Question: which of 12 crystals that contain cadmium has a formation energy of -0.4033 eV/atom, within 0.0500 eV/atom? Method: PBE in Quantum ESPRESSO, one candidate per run. Earlier calculations give the volume per atom of each candidate. They are listed below.

| candidate | volume per atom (Å³) |
|---|---|
| Ba3Mg2CdB3O9F3 (R3) | 14.5 |
| Zr4AlCdC2 (P-6m2) | 17.9 |
| Cd4B3SbO10 (Cm) | 12.8 |
| Be2Cd3S5 (R3m) | 21.2 |
| CdPbSe2 (Pmn2_1) | 29.3 |
| Cd4Hg4Te6SeS (Pmm2) | 34.5 |
| Mg2CdSn2S5 (I4/mmm) | 21.6 |
| Cd6HgTe7 (R3m) | 36.5 |
| CdHg5Te6 (Pm) | 36.9 |
| Cd3Hg3Se5S (P3m1) | 29.7 |
| ZnCdO2 (R3m) | 14.5 |
| Be3Cd3Se5S (P3m1) | 22.7 |

Among crystals that contain cadmium, those with a larger volume per atom mostly have a higher formation energy. The search uses this as a guide. Starting with Be3Cd3Se5S gives -0.6049 eV/atom. The result is below the target. The next candidate should have a larger volume per atom. CdPbSe2, at 29.3 Å³, gives -0.5132 eV/atom. Too low. Cd3Hg3Se5S is chosen next for its larger volume per atom of 29.7 Å³. The result is -0.3976 eV/atom. This crystal is the one sought. The search ends.